Among 12 crystals of space group P6/mmm, a crystal with a density of 6.4 g/cm³, within 0.2 g/cm³, was sought by calculating the density of one candidate after another with PBE in the unnamed code. For all candidates, the mean atomic mass is known beforehand, as shown below.

```
candidate	mean atomic mass (u)
LaNb2N2	71
NaP2	28
Zn2BeSe3	63
CuRe2	145
NaB4	13
Rb	85
Ga2Sb	87
TlSe2	121
Hf2B3	78
ZnBe4Se	30
VSi2	36
Al2P3	29
```

The choice was guided by earlier results for crystals of space group P6/mmm, in which a higher mean atomic mass usually accompanied a higher density.

The search begins with LaNb2N2, which gives 6.0 g/cm³.

The value being too low, the search turns to Rb, which has a higher mean atomic mass (85 u). Its calculated value is 1.5 g/cm³.

The value for Rb departs from the expected trend, and the mean atomic mass is therefore not all that counts. As the value is below the target, TlSe2 is chosen next for its higher mean atomic mass of 121 u, and it gives 7.0 g/cm³.

The result lies above the target, and the search moves to a lower mean atomic mass. For Ga2Sb (87 u) the calculation yields 6.4 g/cm³.

This crystal is therefore the one that was sought, and the search ended there.